We want to find the pressure at which HfAlPd2 (Heusler) has a density of 11.123 g/cm³, give or take 0.050 g/cm³. To find it, we run PET-OMAD-S calculations in UPET. The available settings are limited to 0, 4, 8 and 16 GPa.

We start at 8 GPa and get 11.343 g/cm³. Our current value is too high, and pressure raises the density. The search therefore moves to 4 GPa, which gives 11.100 g/cm³. This lies within the tolerance around the target of 11.123 g/cm³, and the search stops after two runs. If we interpolate between the runs, the value would be exactly 11.123 g/cm³ at roughly 4.38 GPa.